Target: a minimum optical phonon frequency of 206 cm⁻¹ for SnP (I4mm), within 2 cm⁻¹. The setting varied is biaxial strain in the (001) plane, and the minimum optical phonon frequency is calculated with PBE using VASP 6.6.1. Only the following settings can be checked: -3, -2, -1 and 0 %.

A first calculation at -3 % returns 236 cm⁻¹. The first run used the setting at one end of the range, and its value came out too high. Only settings on one side remain, so -2 % is next. It gives 221 cm⁻¹. From the last two points, a linear estimate places the target at about -1.0 %. The run at -1 %, the closest setting, returns 205 cm⁻¹. The result meets the target (206 cm⁻¹) within tolerance. Search complete.

Run log, in chronological order:

```
strain (%),min. optical phonon at Γ (cm⁻¹)
-3,236
-2,221
-1,205
```